### Looking among crystals of space group P-43m for a set minimum optical phonon frequency

Aim: among 8 crystals of space group P-43m, find one with a minimum optical phonon frequency of 61.5 cm⁻¹, within 2.0 cm⁻¹. Candidates are calculated one by one with r2SCAN in the unnamed code. From earlier calculations, the candidates have the following values of volume per atom.

| candidate | volume per atom (Å³) |
|---|---|
| AlIn3P4 | 24.3 |
| Hf4PdPt3Ge4 | 19.2 |
| ScIn3N4 | 15.3 |
| Nb4GeC3 | 16.3 |
| Mg3BeTe4 | 30.8 |
| Ta4GeC3 | 16.1 |
| Sn5C3 | 20.3 |
| Mg3CdTe4 | 34.1 |

Earlier results suggest a rule for crystals of space group P-43m. Those with a larger volume per atom mostly show a lower minimum optical phonon frequency, and the next candidate is picked accordingly. The search starts with Sn5C3, whose minimum optical phonon frequency comes out at 76.7 cm⁻¹. Too high. The next candidate should have a larger volume per atom, so AlIn3P4 (24.3 Å³) is tried. It gives 70.1 cm⁻¹. Linear estimate from the last two results: a volume per atom of about 29.5 Å³. The closest remaining candidate is Mg3BeTe4, at 30.8 Å³. It gives 60.9 cm⁻¹. The crystal matches the target of 61.5 cm⁻¹, so no further crystals need checking.